**Search for the biaxial strain in the (110) plane that gives Mn2Co2N (P4/mmm) the wanted density**

Here the question is at what biaxial strain in the (110) plane the density of Mn2Co2N (P4/mmm) comes to 7.73 g/cm³ within 0.02 g/cm³, and it is answered by PBEsol calculations run in SIESTA. Runs are restricted to -2, -1, 0, +1 and +2 %.

The first run, at 0 %, gives 7.91 g/cm³. Because stretching a crystal usually lowers its density, a result that is too high points to +2 % as the next setting. That run gives 7.72 g/cm³.

The result meets the target of 7.73 g/cm³ within the tolerance, which ends the search. Exactly 7.73 g/cm³ would correspond to about +1.89 %, as interpolation between the runs shows.